Among 10 crystals that contain tantalum, we look for one with an effective hole mass of 3.43 mₑ, to within 0.10 mₑ. Each candidate is calculated in turn, with PBE in CP2K. Here is the band gap for each candidate, taken from earlier calculations.

```
candidate	band gap (eV)
LaScTa2O8 (C2)	3.6
LuTaO4 (I-4m2)	2.6
ScTaO4 (C2/m)	3.6
Li2TaOF5 (P3_1)	4.7
LiTa2AgO6 (Cmmm)	1.8
Ta3NbN4 (C2)	0.5
LuTaO4 (Cmmm)	2.7
TaAlPb2O6 (P4/mmm)	1.5
La2ScTaO7 (Cmmm)	2.7
YScTa2O8 (C2)	3.8
```

The choice is guided by earlier results for crystals that contain tantalum, in which those with a larger band gap mostly have a larger effective hole mass. Starting with LaScTa2O8, we get 2.35 mₑ. Since the result is below the target, we pick Li2TaOF5, with a larger band gap of 4.7 eV. Result: 3.37 mₑ. That is within the tolerance, so the search is over.